## Searching crystals of space group P4/mmm for a target mean nearest-neighbour distance

This search looks for a mean nearest-neighbour distance of 2.71 Å, within 0.03 Å, among 14 crystals of space group P4/mmm, calculating one candidate at a time with MACE-MPA-0 in MACE.

Known mean atomic masses of the candidates:

\begin{tabular}{lr}
\hline
candidate & mean atomic mass (u) \\
\hline
AlPb2SbO6 & 65.9 \\
Ta3Pt5W2 & 188.6 \\
YBiSe2 & 114.0 \\
Sr2Zr3SnO9 & 47.4 \\
Sr2FeSnO6 & 44.6 \\
ScCr2CuS4 & 42.6 \\
Ba3HfSn2O9 & 64.8 \\
Mg4PbBi2P2 & 87.1 \\
NiRh & 80.8 \\
BaCaF4 & 42.2 \\
FeCoNi6 & 58.4 \\
Ca2TiPbO6 & 43.1 \\
SrCaAl2O6 & 27.8 \\
Sr2ZrNbO6 & 45.5 \\
\hline
\end{tabular}

Within crystals of space group P4/mmm, earlier results indicate that the mean nearest-neighbour distance is mostly larger where the mean atomic mass is higher. This guides which candidate comes next.

For NiRh, the first candidate, the mean nearest-neighbour distance comes out as 2.60 Å. Below the target. Next is Mg4PbBi2P2, whose mean atomic mass is higher at 87.1 u, giving 2.72 Å. This crystal is the one sought, and the search ends.